At which biaxial strain in the (111) plane does Cs2NaBiI6 (Fm-3m) reach a strain normal to the plane of 1.4 %, within 0.1 %? This is answered with PET-MAD-S 1.6 calculations in UPET. Only the settings -1.5, -0.75, +0.75 and +1.5 % are available for calculation.

The first run, at −0.75 %, gives 0.7 %. The search has so far given a value that is too low. We used the fact that a crystal that is stretched in a plane usually gets thinner across it to choose the next setting. That setting is −1.5 %. The result is 1.4 %. This result matches the target of 1.4 % within the tolerance. The search ends here, after two runs.